Searching crystals of space group Cm that contain germanium for a chosen mean nearest-neighbour distance

Among 11 crystals of space group Cm that contain germanium, we search for one whose mean nearest-neighbour distance equals 2.407 Å to within 0.030 Å. Each candidate is calculated in turn with PET-OMat-S in UPET 0.3.1.

For every candidate, the mean atomic mass is known in advance and is given in the following table.

| candidate | mean atomic mass (u) |
|---|---|
| Ge3Sn5 | 101.4 |
| Si2Ge3 | 54.8 |
| Zn3GeO4 | 41.6 |
| Si6GeC3 | 27.7 |
| SiGe2SnS5 | 50.3 |
| Si7GeSn4 | 62.0 |
| GeSn6C5 | 70.4 |
| Ga2Ge2Te5 | 102.5 |
| Ta2MoSi5Ge | 74.5 |
| Li4SiGeS6 | 26.7 |
| TiTaSiGe | 82.4 |

Earlier results for crystals of space group Cm that contain germanium show that those with a higher mean atomic mass mostly have a larger mean nearest-neighbour distance. This trend guides the choice among the candidates.

Starting with Ge3Sn5, we obtain a mean nearest-neighbour distance of 2.673 Å. This is too high, so a crystal with a lower mean atomic mass is chosen next: Ta2MoSi5Ge, with a mean atomic mass of 74.5 u. It gives 2.657 Å. Since the value is too high, we move to a crystal with a lower mean atomic mass, namely SiGe2SnS5 at 50.3 u. Its result is 2.354 Å. Drawing a straight line through the two most recent results, the target corresponds to a mean atomic mass of roughly 54.5 u. Of the candidates left, Si2Ge3 (54.8 u) is nearest, and its result is 2.414 Å. The search thus ends with this crystal, which matches the target of 2.407 Å within the tolerance. In total it took four runs.